Screening crystals of space group P31c for a given band gap

To find a band gap of 2.235 eV, within 0.090 eV, among 8 crystals of space group P31c, I ran PBEsol calculations in the unnamed code for one candidate after another.

For each candidate, the volume per atom from earlier calculations is as follows.

| candidate | volume per atom (Å³) |
|---|---|
| Si3N4 | 10.52 |
| Ge3As4 | 24.32 |
| Si3Sb4 | 28.60 |
| Si3P4 | 19.88 |
| Ge3N4 | 12.47 |
| Si3As4 | 22.68 |
| Sn3N4 | 16.90 |
| Ge3Sb4 | 30.29 |

Among crystals of space group P31c, a larger volume per atom has generally gone together with a smaller band gap in earlier results. The selection here is guided accordingly. The first candidate is Si3P4, with a calculated band gap of 0.698 eV. That is too low, so the next candidate should have a smaller volume per atom: Ge3N4, at 12.47 Å³. It gave 2.188 eV. That matches the target of 2.235 eV, so this crystal is the one looked for.